Using UPET 0.3.1 with PET-MAD-S 1.6, candidates from 11 crystals of space group Imm2 are calculated one by one until the maximum zone-centre phonon frequency without LO shift matches 307.1 cm⁻¹ within 20.0 cm⁻¹. The table below lists the volume per atom of every candidate, taken from earlier calculations.

```
candidate,volume per atom (Å³)
Cd3Te2Se,33.024
Al5As3P2,21.930
Ta3NbWC5,10.980
Hf3Si3P8,20.059
Zn2HgTe2Se,28.747
GaInTeS2,28.768
TiNb2CN2,10.630
Zn4CdTe4S,27.777
In5Sb4As,33.551
Zn3Be2Te4Se,24.927
GeBi2Te3Se,33.363
```

Among crystals of space group Imm2, earlier results show that a larger volume per atom mostly goes with a lower maximum zone-centre phonon frequency without LO shift. We use this to choose the next candidate.

1. The search begins with TiNb2CN2, whose maximum zone-centre phonon frequency without LO shift is 628.3 cm⁻¹.
2. Too high. A larger volume per atom is needed, so Zn4CdTe4S (27.777 Å³) is next, giving 294.7 cm⁻¹.

That is within the tolerance, so this crystal is the answer, found after two runs.